Using PET-OMat-S in UPET, I searched for the pressure that brings the lattice parameter a of Zn2CdP2 (P-42m) to 5.6271 Å, within 0.0200 Å. The available settings are 0, 5, 10 and 15 GPa. No runs are possible between or beyond these values.

The first run, at 0 GPa, gave 5.8797 Å. The value so far is too high. Since pressure usually shortens the lattice parameters, I moved to 10 GPa, which gave 5.6327 Å. Since this lies within the tolerance, no further runs were needed. The search took two runs in total.